This section determines the pressure for which BaO (NiAs type) has a lattice parameter c of 6.6101 Å, with a tolerance of 0.0080 Å. The calculations were done with LAMMPS 22 Jul 2025 at the rigid-ion Morse level. Runs are limited to 0, 4, 8, 12 and 16 GPa.

At 0 GPa, the calculated value is 6.7786 Å. Given that the present value is too high and that pressure usually shortens the lattice parameters, the appropriate next setting is 8 GPa. It gives 6.6350 Å. The result moved toward the target without reaching it, so the setting is taken further to 16 GPa, giving 6.5691 Å. The linear estimate is 11.0 GPa. The next run is therefore at 12 GPa, and it gives 6.5956 Å. The search ends without a match. Between the adjacent settings 8 GPa and 12 GPa the result crosses the target of 6.6101 Å, yet both results lie outside the tolerance. Best result: 6.5956 Å, at 12 GPa. Estimated setting for 6.6101 Å by linear interpolation: about 10.5 GPa.